A surface energy of 1.43 J/m², within 0.10 J/m², is the target for a search among 14 films with (11-20) faces. The calculations use PET-MAD-S 1.6 in UPET 0.3.1, one candidate after another. Each candidate's mean nearest-neighbour distance, as found in earlier calculations, appears in the table below.

| candidate | crystal structure | film | mean nearest-neighbour distance (Å) |
|---|---|---|---|
| CdCu2Sn(11-20) | P-6m2 | 8.4 Å | 2.5487 |
| NaBiSeS(11-20) | R3m | 6.1 Å | 2.6445 |
| ZrZnN2(11-20) | P3m1 | 9.8 Å | 1.9682 |
| LuMg(11-20) | WC type | 8.2 Å | 3.2289 |
| MgZn3O4(11-20) | P3m1 | 4.9 Å | 1.8963 |
| AlB2(11-20) | P6/mmm | 10.5 Å | 1.9246 |
| MgSiN2(11-20) | R-3m | 7.1 Å | 1.8879 |
| SrHfN2(11-20) | R-3m | 6.6 Å | 2.1769 |
| Al2AsP(11-20) | P3m1 | 11.8 Å | 2.3684 |
| Ti3WC4(11-20) | R-3m | 6.1 Å | 2.0202 |
| Ca2SbCl(11-20) | P3m1 | 11.4 Å | 2.8371 |
| Pb2TeSe(11-20) | R-3m | 9.0 Å | 2.9132 |
| HfNbC2(11-20) | P-6m2 | 4.8 Å | 2.1011 |
| GaInN2(11-20) | R-3m | 6.3 Å | 1.9993 |

Among films with (11-20) faces, a larger mean nearest-neighbour distance has mostly gone with a lower surface energy in earlier results, and the search uses this as a guide.

For the first candidate, Ca2SbCl(11-20), the surface energy comes out as 0.54 J/m². Too low, so the search moves to a smaller mean nearest-neighbour distance. The choice is CdCu2Sn(11-20), with 2.5487 Å, which gives 0.93 J/m². A linear estimate from the last two results points to a mean nearest-neighbour distance of about 2.1790 Å. The closest remaining candidate is SrHfN2(11-20), at 2.1769 Å, which gives 1.41 J/m². This is the crystal that was looked for, and the search stops here.